A target density for Mg3Ag13 (P4mm) and the biaxial strain in the (001) plane that yields it

We vary the biaxial strain in the (001) plane for Mg3Ag13 (P4mm). The goal is a density of 9.17 g/cm³, within 0.01 g/cm³. The calculations use PET-OMAD-S in UPET. The runs are limited to -3, -2, -1 and 0 %.

We begin with 0 %. This gives 9.09 g/cm³.

The result so far is too low. We know that stretching a crystal usually lowers its density. So the next run uses −1 %. It gives 9.17 g/cm³. The value lies within the tolerance. We stop after two runs.